The aim is to establish the pressure for which the mean nearest-neighbour distance of HfSnO4 (P-4m2) lies within 0.001 Å of 2.022 Å. To this end, runs at several settings were made with r2SCAN in GPAW. The available settings are restricted to 0, 3, 6, 9 and 12 GPa, and no intermediate values can be computed.

Starting at 0 GPa, one obtains 2.032 Å. At this stage the result is too high. It is known that pressure usually brings the atoms closer together, and the search therefore moves to 6 GPa, where the value is 2.025 Å.

A linear estimate from the last two results places the target near 8.6 GPa. The run is therefore made at 9 GPa, the closest setting available, and yields 2.022 Å. The result is thus close enough to the target, and the search is complete after three runs.

The following table gives all runs in the order in which they were made.

```
pressure (GPa)  mean nearest-neighbour distance (Å)
0                                             2.032
6                                             2.025
9                                             2.022
```